Which of 14 crystals of space group R-3m has a volume per atom of 23.23 Å³, within 0.70 Å³? To answer this, the volume per atom is calculated for one candidate at a time with PBE in VASP.

Known values of mean atomic mass for the candidates are as follows.

```
candidate   mean atomic mass (u)
CaZnI2F2                    66.2
Nb5C2N3                     53.1
Hf4C3N                      95.5
TiV2Co6Ni3                  56.6
Ca2Mg3Si                    30.2
LaTaP2Cl2                   75.5
Ca4Cu2PbBi                  87.9
AgSbS2                      73.4
MgCr4Te8                    96.4
NiAg2O2                     61.3
YTlS2                       89.4
Sn7Se5S2                    92.1
NaLi6BiO6                   26.4
Na2BrCl                     40.3
```

For crystals of space group R-3m, previous results indicate that the mean atomic mass and the volume per atom tend to rise together, a higher mean atomic mass mostly accompanying a larger volume per atom. The next candidate is chosen with this in mind.

The first calculation, for TiV2Co6Ni3, yields 11.23 Å³. This is too low, so the next candidate has a higher mean atomic mass: Sn7Se5S2, with 92.1 u. It gives 26.97 Å³. On a straight line through the two latest results, the target corresponds to a mean atomic mass of about 83.7 u. Among the remaining candidates Ca4Cu2PbBi is nearest, with 87.9 u. Its value is 26.75 Å³. Too high, so the search moves to a lower mean atomic mass. LaTaP2Cl2, at 75.5 u, yields 23.22 Å³. Being within the tolerance, this crystal satisfies the search, and no further candidates are examined.